# Searching films with (10-10) faces for a wanted ionisation energy

Among 13 films with (10-10) faces, which one reaches an ionisation energy of 5.2 eV within 0.1 eV? The ionisation energy is calculated for a single candidate at a time, using r2SCAN in the unnamed plane-wave code. We took the crystal structures as relaxed beforehand with PBEsol.

For each candidate, the band gap is available from previous calculations and is listed below.

```
candidate          crystal structure                     film  band gap (eV)
AlGa3In2N6(10-10)               P31m                   14.8 Å           1.62
Sn3Te2Se(10-10)                P-3m1                    7.6 Å           0.61
WTeO6(10-10)                     R-3                    5.9 Å           2.38
Pb2SeS(10-10)                   R-3m                    6.1 Å           0.23
Sn3Te2S(10-10)                 P-3m1                   15.0 Å           0.16
AlGa4N5(10-10)                     –  14 Å, Al at the surface           2.21
RbKRhF6(10-10)                     –  10 Å, Rb at the surface           0.39
Ga4BN5(10-10)                      –   14 Å, B at the surface           2.26
Mg3ZnO4(10-10)                     –  12 Å, Zn at the surface           2.66
CdTe(10-10)                   P3_121                    9.1 Å           0.96
Cs5RbCl6(10-10)                P-3m1                   12.6 Å           4.01
MgO(10-10)                         –  12 Å, Mg at the surface           3.72
Hf3As2S3(10-10)                P-62m                    6.2 Å           0.17
```

Within films with (10-10) faces, earlier results show the band gaps and ionisation energies mostly rising together, with a larger band gap usually meaning a higher ionisation energy. This is what guides our choice.

Our first choice is Sn3Te2Se(10-10). Its ionisation energy is 5.0 eV. To bring the result up, we choose CdTe(10-10), whose band gap is larger at 0.96 eV. The calculation gives 5.2 eV. With this result inside the tolerance, the search has found its crystal after two runs.